A wanted lattice parameter a for InN (zinc blende): finding the right share of In replaced by Ga

For InN (zinc blende), a lattice parameter a of 4.743 Å is wanted, with a tolerance of 0.020 Å. The share of In replaced by Ga is changed from run to run, and the lattice parameter a is calculated each time with PBEsol in VASP. The choice of settings is limited, since a run can be set up only at 0, 25, 50, 75 and 100 %.

The search is started at 75 %, where 4.620 Å is obtained. Here the result lies too low. To find out which way to go, a second run is needed, and it is made at 100 %. A value of 4.497 Å is obtained. The next setting is found with a straight line through the last two runs, which meets the target at about 50 %. At 50 %, the nearest setting available, a value of 4.740 Å is obtained. The required accuracy has been reached, and the search is finished with three runs.

The runs are collected in the following table in the order in which they were carried out.

```json
[
  {"share replaced (%)": 75, "a (Å)": 4.620},
  {"share replaced (%)": 100, "a (Å)": 4.497},
  {"share replaced (%)": 50, "a (Å)": 4.740}
]
```